The question was at which thickness of a film with (001) faces the mean nearest-neighbour distance of RuSi (P2_13) would reach 2.430 Å, within 0.001 Å. Calculations with SevenNet-l3i5 in SevenNet were used to answer it. Only the settings 4.7, 7, 9.4 and 11.7 Å were open to calculation.

The search began at 4.7 Å, where the value came out at 2.441 Å.

The first run used the extreme setting at one end of the available range, and its value was already too high. Only settings on one side of it could therefore bring the value down, and the next run used 7 Å, which gave 2.430 Å. With this value inside the tolerance, the search was complete after two runs.